# Matching a target effective hole mass across crystals that contain scandium

Which of 14 crystals that contain scandium has an effective hole mass of 1.6 mₑ, within 0.1 mₑ? We calculate the effective hole mass one candidate at a time with r2SCAN in VASP 6.6.1. The following table gives the band gap of the candidates, taken from earlier calculations.

| candidate | band gap (eV) |
|---|---|
| YScBN3 (Imm2) | 1.10 |
| Sc4ZnAs4S (R3m) | 1.56 |
| Sc2SnPbO6 (R3) | 2.79 |
| YSc5N6 (P4/mmm) | 0.32 |
| Sc2GeS4 (I-4m2) | 0.55 |
| LaYSc2O6 (P-3m1) | 3.70 |
| YSc2AlN4 (Cmme) | 0.78 |
| YScAl2N4 (P4/mmm) | 0.87 |
| YSc4BN6 (P2/m) | 0.64 |
| Y2Sc4AlIn3N10 (C2) | 1.64 |
| Y2ScAlO6 (P-6m2) | 3.59 |
| Sc2NbPb4BiO12 (Pmm2) | 1.12 |
| Y3Sc2BN6 (P3m1) | 0.54 |
| Li3ScCl4F2 (I4/mmm) | 4.62 |

The choice of candidates follows earlier results for crystals that contain scandium, in which those with a larger band gap mostly show a larger effective hole mass.

Our first calculation, for YScAl2N4, yields 0.3 mₑ. Too low, so we pick Y2ScAlO6, with a larger band gap of 3.59 eV, and get 1.5 mₑ. This is the crystal we look for, and no further candidates are needed.